Among 14 aluminium-doped crystals, the one with a substitution energy of 1.18 eV, within 0.10 eV, is sought. Candidates are calculated one after another with PBEsol, using the unnamed code.

Values of change in volume per atom from earlier calculations are available for all candidates and are given below.

| candidate | crystal structure | defect | change in volume (%) |
|---|---|---|---|
| Pd9Sn2Bi | P4/mmm | Al-doped, cell of 24 atoms | -1.49 |
| PdSi | Pnma | Al-doped, cell of 32 atoms | 0.26 |
| NbB | Cmcm | Al-doped, cell of 28 atoms | 3.14 |
| ScZrAgSe4 | Imma | Al-doped, cell of 28 atoms | -1.00 |
| Cd3Hg3Te4Se2 | Cm | Al-doped, cell of 24 atoms | -0.36 |
| ScAgSn | P-62m | Al-doped, cell of 27 atoms | -1.35 |
| Si2Ge3Sn5 | R3m | Al-doped, cell of 30 atoms | -1.48 |
| Fe5SiB2 | I4/mcm | Al-doped, cell of 32 atoms | 0.84 |
| TiSiGe | Fdd2 | Al-doped, cell of 36 atoms | 0.62 |
| CdSnO3 | R-3 | Al-doped, cell of 40 atoms | -2.08 |
| Si2Ge3SnN8 | R3m | Al-doped, cell of 28 atoms | 1.13 |
| Si3Sn | Cm | Al-doped, cell of 24 atoms | 0.50 |
| Si3N4 | P31c | Al-doped, cell of 28 atoms | 1.55 |
| ThRh2Si2 | I4/mmm | Al-doped, cell of 25 atoms | 0.82 |

In selecting candidates, use was made of the observation that aluminium-doped crystals with a larger change in volume per atom mostly have a higher substitution energy, according to earlier results.

The first candidate is Al-doped Si3N4, with a calculated substitution energy of 1.82 eV. To lower the result, a candidate with a smaller change in volume per atom is selected: Al-doped Fe5SiB2 (0.84 %), giving 1.19 eV. As the result lies within the tolerance, the search ended with this crystal.